### Search among crystals of space group Ama2 for a target density

Objective: a density of 1.491 g/cm³ ± 0.200 g/cm³ among 9 crystals of space group Ama2. Method: r2SCAN in the unnamed code, one candidate per run. Candidates and their known mean atomic masses:

```
candidate     mean atomic mass (u)
CdCu2SiO4                    41.45
ZnSiP2                       38.85
LiHS                         13.34
MnZnW                       101.39
Nb2VSn                       88.87
CdCu2SiSe4                   72.93
CdCu2SiS4                    49.48
Ti2NiSn                      68.28
TiZnCu2Se2S2                 57.80
```

Earlier results for crystals of space group Ama2 show that those with a higher mean atomic mass mostly have a higher density. This guides the choice of candidates. CdCu2SiSe4 is calculated first and gives 5.300 g/cm³. Since the result is above target, CdCu2SiO4 is chosen for its lower mean atomic mass of 41.45 u. It gives 5.729 g/cm³. The value for CdCu2SiO4 went the wrong way, which shows that mean atomic mass is not all that counts. The search proceeds. Since the result is above target, LiHS is chosen for its lower mean atomic mass of 13.34 u. It gives 1.409 g/cm³. This is the crystal that was looked for, and the search ends.